On the pressure required for a prescribed lattice parameter a of SiGe (Cm)

The question addressed here is at which pressure the lattice parameter a of SiGe (Cm) reaches 14.13 Å, within 0.01 Å. It is answered by PBE calculations in GPAW 26.7.0. Within the present scheme, calculations are possible exclusively at 0, 1, 2 and 3 GPa.

A first calculation at 3 GPa gives 14.06 Å. The current value is too low. It is known that pressure usually shortens the lattice parameters. The search therefore moves to 1 GPa, which yields 14.21 Å. Linear estimation from the last two results places the target near 2.1 GPa. The closest setting available is 2 GPa, where the value is 14.13 Å. This value meets the target of 14.13 Å within the tolerance, and no further run is needed.